The task is to identify, from 11 crystals that contain lithium, a crystal whose density equals 4.3 g/cm³ within 0.1 g/cm³. I proceed candidate by candidate, calculating the density with PET-OMAD-S in UPET.

I list here the mean atomic mass of the candidates, a quantity already available for all of them.

```
candidate,structure,mean atomic mass (u)
Li2MoO4,spinel,24.83
Li3BiTe4,I-42m,92.52
Li3BiSe4,Cmmm,68.21
LiCu2Si,Heusler,40.53
CsLiF2,P4/mmm,44.46
Li2ZnGe,F-43m,37.97
LiBSe2,P3m1,43.92
LiIn2CuTe4,I-4,101.32
LiPt7,Fm-3m,171.56
Li2Au,R3m,70.28
NaLiAl2Se4,P4/mmm,49.97
```

Earlier results for crystals that contain lithium show that those with a higher mean atomic mass mostly have a higher density. I use this to guide the choice of the next candidate.

The first candidate is LiIn2CuTe4, with a density of 5.4 g/cm³. The result is above the target. Moving to a lower mean atomic mass, I took Li3BiTe4, at 92.52 u, which gives 4.9 g/cm³. As the value is too high, I went on to Li2Au, whose mean atomic mass of 70.28 u is lower. The calculation gives 7.1 g/cm³. Contrary to expectation, Li2Au moves the result away from the target. The mean atomic mass is thus only a partial guide, but I keep to the search. Since the value exceeds the target, the next candidate should have a lower mean atomic mass. I chose CsLiF2 (44.46 u) and obtained 3.6 g/cm³. A straight line through the last two results puts the target at a mean atomic mass of about 49.62 u. Of the remaining candidates, NaLiAl2Se4 comes nearest, at 49.97 u, and it gives 4.4 g/cm³. The search is over: this is the crystal that meets the target of 4.3 g/cm³.